The aim here is to find the pressure that gives Si3Ge3Sn2 (P3m1) a maximum zone-centre phonon frequency without LO shift of 421.0 cm⁻¹, within 3.0 cm⁻¹. All runs use PBEsol, in VASP 6.6.1. Values can be obtained at 0, 2, 4 and 8 GPa, but not in between.

At 4 GPa, the first run gives 429.3 cm⁻¹. This is too high. One run does not show which way to go. So a second run is made at 8 GPa. It gives 446.2 cm⁻¹. By a linear estimate from the last two runs, the target lies at about 2.0 GPa. The next run is at 2 GPa, the closest setting. It gives 414.3 cm⁻¹. The best available setting is 2 GPa, with 414.3 cm⁻¹. It is not within the tolerance of the target, 421.0 cm⁻¹. The target falls between the results of the neighbouring settings 2 GPa and 4 GPa. Interpolating linearly between them gives about 2.9 GPa.